### Searching among crystals of space group C2/m for a given density

The task is to find, among 13 crystals of space group C2/m, a crystal with a density of 8.3 g/cm³, to within 0.2 g/cm³. Each candidate is calculated separately with PET-OMat-S in UPET 0.3.1.

Each candidate comes with a known mean atomic mass, as listed here.

```
candidate      mean atomic mass (u)
Sr2CN2Cl2                     40.88
Ni3RuN                        58.23
Ti2SiGe                       49.11
HfW5N6                        98.48
Sn2Pb3Se2S3                  111.31
ZrTiO4                        33.85
TiRuBi2O6                     66.29
Cd2Ni3Sn2                     91.19
CaV2O6                        26.44
Ge5TeSe4                      80.66
Ba3MoO6                       60.39
YSc5N6                        33.14
Sr2CaMgCu4As4                 66.12
```

Among crystals of space group C2/m, a higher mean atomic mass has mostly gone with a higher density in earlier results. This helps us decide which candidate to try. The search opens with Sr2CN2Cl2, whose density turns out to be 3.1 g/cm³. We are below the target, so the next crystal should have a higher mean atomic mass. Cd2Ni3Sn2 fits, with 91.19 u, and gives 8.4 g/cm³. The result lies within the tolerance, so we have found the crystal we wanted after two runs.